We want the pressure at which the lattice parameter c of CrMo3CN3 (Pm) comes to 5.6433 Å, give or take 0.0020 Å. Calculations with PBE in SIESTA should tell us. The settings available for runs are 0, 1.5, 3 and 6 GPa, and only those.

At 3 GPa, the first result is 5.6272 Å. So far the result is too low. We know that pressure usually shortens the lattice parameters, so that points to 1.5 GPa as the next setting. It gives 5.6351 Å. From the last two runs, a linear estimate lands at about -0.1 GPa. The closest setting we can use is 0 GPa. Result: 5.6430 Å. That result is within the tolerance, which wraps up the search after three runs.